We searched for the biaxial strain in its plane at which BN (single layer) had a mean nearest-neighbour distance of 1.4366 Å, allowing a deviation of 0.0020 Å. All runs used PBE in ABINIT. We restricted ourselves to -1, 0, +1 and +2 %, because no calculations could be carried out at any other setting.

The first run, at 0 %, gave 1.4505 Å.

We were too high at this stage. Since stretching a crystal usually moves its atoms apart, we moved to -1 %, on the side that should correct this. That run gave 1.4360 Å.

This met the target of 1.4366 Å within the tolerance, so we stopped.